Here I look among 10 films that contain selenium for one with an ionisation energy of 5.6 eV within 0.1 eV, calculating each candidate in turn with HSE06+D3(BJ) in VASP 6.6.1. I did not relax the structures again, as this had been done beforehand with PBEsol. Here is the band gap of each candidate as known from earlier calculations.

```
candidate        crystal structure                     film  band gap (eV)
LiAsSe2(010)                    Cc                   10.8 Å            1.4
Ag8SeO3(111)                     –  11 Å, Se at the surface            1.8
MgZn3SeS3(010)                  Cm                    9.7 Å            3.7
CdHgTeSe(11-20)                R3m                    4.5 Å            2.3
GaInSeS(100)                Pmn2_1                    3.9 Å            1.8
GaCuSe2(110)                 I-42d                    5.9 Å            1.5
ZnSe(11-20)               wurtzite                   11.9 Å            3.1
Zn5Se2S3(110)                    –  10 Å, Se at the surface            3.3
Bi2SeO2(101)                I4/mmm                   11.1 Å            2.1
Mg4TeSe3(010)                   Cm                   10.8 Å            3.5
```

I choose using a trend from earlier results for films that contain selenium: where the band gap is larger, the ionisation energy is mostly higher as well.

For GaCuSe2(110), my first candidate, I obtain 6.0 eV.

Too high. I move to a smaller band gap and choose LiAsSe2(010) (1.4 eV), which gives 5.6 eV.

With this I have found the crystal for the target of 5.6 eV after two runs.